## Choosing the pressure that gives TaNb3Bi4 (Pmm2) a wanted lattice parameter a

The question is at which pressure the lattice parameter a of TaNb3Bi4 (Pmm2) reaches 3.8122 Å, within 0.0020 Å. Calculations with WC in SIESTA answer it. The only settings that can be computed are 0, 1.5, 3 and 6 GPa.

We begin with a run at 0 GPa. This gives 3.8346 Å. The current value is too high. From physics, pressure usually shortens the lattice parameters. The search therefore moves to 3 GPa. This run gives 3.8114 Å.

That meets the target of 3.8122 Å. No further runs are needed. If we interpolate between the runs, exactly 3.8122 Å corresponds to about 2.90 GPa.